Among 9 sheets that contain selenium, a crystal with a minimum direct gap of 1.57 eV, within 0.05 eV, is sought. The candidates are calculated individually with PBE+D3(BJ) in CP2K.

The table below lists the mean nearest-neighbour distance of each candidate, taken from previous calculations.

| candidate | form | mean nearest-neighbour distance (Å) |
|---|---|---|
| Sb2Se3 | 3 layers | 2.848 |
| SnAsSe | single layer | 2.538 |
| Al2TeSe | 3 layers | 2.552 |
| GeSn2Se6 | single layer | 2.653 |
| GeSnSe4 | single layer | 2.626 |
| Sb2TeSe2 | single layer | 2.892 |
| GaSe | 2 layers | 2.467 |
| GeSnSe2S2 | single layer | 2.535 |
| In4TeSe2S | single layer | 2.650 |

The selection is guided by a trend seen in earlier results for sheets that contain selenium: those with a larger mean nearest-neighbour distance tend to have a smaller minimum direct gap. The first candidate is GeSnSe2S2, with a minimum direct gap of 0.45 eV. Since the value falls short of the target, the next candidate has a smaller mean nearest-neighbour distance. This is GaSe (2.467 Å), which yields 1.54 eV. Since the value is sufficiently close to the target of 1.57 eV, this is the crystal that was being looked for. The search required two runs.